To locate the biaxial strain in the (001) plane at which BeO (P4_2/mnm) attains a strain normal to the plane of 1.1 % within 0.1 %, we performed PBEsol calculations in the unnamed code at several settings. Within the present set of calculations, the setting can take only the values -2, -1, +1 and +2 %, and values in between are not accessible.

The first run, at +2 %, gives -0.9 %. As the current result is too low and a crystal that is stretched in a plane usually gets thinner across it, the search continues on the side this indicates, with +1 %. That run gives -0.5 %. A linear estimate based on the two latest runs puts the target near -3.0 %. Running at -2 %, the nearest available setting, we obtain 1.1 %. That is close enough to the target, so the search stops at this point, having taken three runs.